**Setting the transverse speed of sound of InCuSe2 (I-42d) by adjusting the share of Se replaced by S**

At which share of Se replaced by S does the transverse speed of sound of InCuSe2 (I-42d) reach 1.920 km/s, within 0.020 km/s? Calculations with PET-OMat-S in UPET 0.3.1 answer this. Only the settings 0, 25, 50, 75 and 100 % are available for the runs, so the answer has to be one of these.

We start at 75 %. The result is 2.206 km/s. The value lies above the target, but from one run we cannot tell which way to move. A run at 100 % gives 2.311 km/s. From a straight line through the two latest points, the target should be near 7 %. At 0 %, the nearest possible setting, we get 1.926 km/s. That result is close enough to 1.920 km/s, and the search stops after three runs.